At which biaxial strain in the (0001) plane does the band gap of SiC (P3m1) reach 1.72 eV, to within 0.01 eV? Calculations with PBE in VASP can answer that. Not every setting is open to calculation. Runs can be carried out at 0, +1, +2 and +3 % only.

The first run, at +1 %, gives 1.78 eV. This lies above the target. A second run at +2 % is needed to find the direction, and it gives 1.72 eV. That is within the tolerance, so the search ends after two runs.